Among 11 crystals of three elements, a crystal is sought whose maximum zone-centre phonon frequency without LO shift lies within 30.00 cm⁻¹ of 255.73 cm⁻¹. The maximum zone-centre phonon frequency without LO shift is obtained candidate by candidate from PBEsol calculations in VASP 6.6.1. For each candidate, the volume per atom has been determined in earlier calculations. These values are as follows.

```
candidate  structure  volume per atom (Å³)
Ta2ZnO6     P4_2/mnm                  11.5
Sc2Si2O7        C2/m                  11.5
Al3GaSb4        Amm2                  29.2
BSbN2          P-4m2                  10.3
LiAlAu2      Heusler                  14.9
Li8HfO6          R-3                   8.7
Y3Zn2Cu       P4/mmm                  21.2
NbCo2Rh       P4/mmm                  12.5
CsMgI3      P6_3/mmc                  39.8
HfTiO4          Pnc2                  11.1
Hf2CO          P-3m1                  11.9
```

Within crystals of three elements, earlier results suggest that the maximum zone-centre phonon frequency without LO shift is mostly lower where the volume per atom is larger. The candidates are chosen with this in mind. The first candidate is Ta2ZnO6, whose maximum zone-centre phonon frequency without LO shift comes out as 877.72 cm⁻¹. As the value is too high, the search moved to a larger volume per atom, taking Al3GaSb4 (29.2 Å³). The outcome was 331.37 cm⁻¹. Because the result is too high, a candidate with a larger volume per atom followed, namely CsMgI3 with 39.8 Å³. The calculated value is 272.73 cm⁻¹. This crystal is therefore the one sought, and the search is concluded after three runs.